Question: at which strain along [1-100] under uniaxial stress does the volume per atom of BaSrMn2O6 (P-6m2) reach 13.00 Å³, within 0.02 Å³? Calculations with r2SCAN in VASP 6.6.1 are used to find out. Calculations are limited to -2.4, -1.2, 0, +1.2 and +2.4 %.

The first setting tried is −1.2 %, which gives 13.05 Å³. Stretching a crystal usually gives it more volume. With the value too high, that points to −2.4 % as the next setting. Result: 12.97 Å³. Between −2.4 % and −1.2 % the result passes 13.00 Å³, yet both miss the tolerance. There is no setting in between. Best available: −2.4 %, giving 12.97 Å³. By a straight line between the two, the target would be reached at roughly −2.0 %.